Among 10 phosphorus-doped crystals, we look for one with a change in volume per atom of 5.346 %, to within 0.200 %. Candidates are calculated one after another with r2SCAN in the unnamed plane-wave code.

Earlier calculations give the distance to the site's neighbours of each candidate:

```
candidate   crystal structure                     defect  mean distance to neighbours (Å)
MgHg3Te4                I-42m  P-doped, cell of 32 atoms                            2.484
ZrHf2Ta3N6               P3m1  P-doped, cell of 48 atoms                            2.373
LaVO4                  P2_1/c  P-doped, cell of 24 atoms                            1.765
BiFeO3                    R3c  P-doped, cell of 40 atoms                            2.248
SnO2                 I4_1/amd  P-doped, cell of 30 atoms                            2.433
BaHfN2                 P4/nmm  P-doped, cell of 32 atoms                            2.423
Ga2Ag2TeS3                 C2  P-doped, cell of 32 atoms                            2.371
NaFeO2                   R-3m  P-doped, cell of 28 atoms                            2.225
Ti4Bi2O11                C2/m  P-doped, cell of 34 atoms                            2.210
MgZnSe2                  R-3m  P-doped, cell of 52 atoms                            2.572
```

Earlier results for phosphorus-doped crystals show that those with a larger distance to the site's neighbours mostly have a smaller change in volume per atom. This guides the choice of the next candidate. For the first candidate, P-doped ZrHf2Ta3N6, the result is 2.168 %. The value falls short of the target. A crystal with a smaller distance to the site's neighbours is next, P-doped Ti4Bi2O11 with 2.210 Å, and it gives 5.325 %. Its value matches the target of 5.346 % within the tolerance, so this is the crystal we were looking for.